We searched 10 crystals of space group P4/mmm that contain ruthenium for a mean nearest-neighbour distance of 2.5373 Å within 0.0100 Å, calculating one candidate at a time with r2SCAN in VASP 6.6.1.

Candidates and their mean atomic mass, known beforehand:

```json
[
  {"candidate": "Al2CuRu", "mean atomic mass (u)": 55},
  {"candidate": "TaAlRu2", "mean atomic mass (u)": 103},
  {"candidate": "Al2Ru", "mean atomic mass (u)": 52},
  {"candidate": "Al4CoPtRu2", "mean atomic mass (u)": 71},
  {"candidate": "MgRu", "mean atomic mass (u)": 63},
  {"candidate": "TiNb2Ru3", "mean atomic mass (u)": 89},
  {"candidate": "SrTiRu2O6", "mean atomic mass (u)": 43},
  {"candidate": "NbRu", "mean atomic mass (u)": 97},
  {"candidate": "In2Ru", "mean atomic mass (u)": 110},
  {"candidate": "HfNbRu4Si4", "mean atomic mass (u)": 79}
]
```

Among crystals of space group P4/mmm that contain ruthenium, a higher mean atomic mass has mostly gone with a larger mean nearest-neighbour distance in earlier results. The choice follows this.

We start with MgRu, which gives 2.7062 Å.

Too high. Next is SrTiRu2O6, with the lower mean atomic mass of 43 u, giving 2.0738 Å.

The last two results, joined by a straight line, suggest a mean atomic mass of roughly 58 u. The remaining candidate nearest to it, Al2CuRu at 55 u, yields 2.5646 Å.

A linear estimate from the last two results points to a mean atomic mass near 54 u, so we take Al2Ru (52 u), the nearest remaining, and get 2.5328 Å.

The target, 2.5373 Å, is met within tolerance, so the search ends with this crystal after four runs.